We search 11 crystals of space group Amm2 that contain gallium for a minimum optical phonon frequency of 89.55 cm⁻¹, within 2.00 cm⁻¹, running PET-OMat-S in UPET on a single candidate at each step.

From earlier calculations, the bulk modulus of every candidate is already known:

| candidate | bulk modulus (GPa) |
|---|---|
| LaZrGa2Pb2 | 53 |
| AlGa7Au4 | 74 |
| GaIn3P4 | 62 |
| AlGa2InSb4 | 43 |
| AlGa7Pt4 | 97 |
| SrZrGa2Pb2 | 40 |
| La2Ga4NiPd | 80 |
| Zn3GaNi3Pb | 89 |
| Ti3Ga2Cu3B | 119 |
| Ti3Ga2Pd3B | 133 |
| Zr3Ta3Ga4 | 136 |

The choice follows a trend in earlier results for crystals of space group Amm2 that contain gallium: where the bulk modulus is higher, the minimum optical phonon frequency is mostly higher as well. A calculation on AlGa7Au4 opens the search and returns 38.44 cm⁻¹. To bring the result up toward the target, we choose a higher bulk modulus: Zr3Ta3Ga4 with 136 GPa, giving 88.50 cm⁻¹. With this result, the crystal matches the target, and the search finishes.